The question was at which biaxial strain in the (0001) plane the Fermi velocity of GaInAs2 (R-3m) reaches 7.66 ×10⁵ m/s, within 0.01 ×10⁵ m/s. It was answered by calculations with PBE in GPAW 26.7.0. No runs can be made at settings other than -1.6, -0.8, 0, +0.8 and +1.6 %.

A first run was made at 0 % and gave 7.52 ×10⁵ m/s.

Too low a value was obtained, and one run does not show which way to go. A second run at -1.6 % gave 7.45 ×10⁵ m/s.

The step took the value further from the target, so +0.8 %, on the opposite side, was tried next. It gave 7.53 ×10⁵ m/s.

The step brought the value closer, but not close enough, so +1.6 % was tried next, further in the same direction. It gave 7.66 ×10⁵ m/s.

The tolerance is met by this value, so the search was concluded.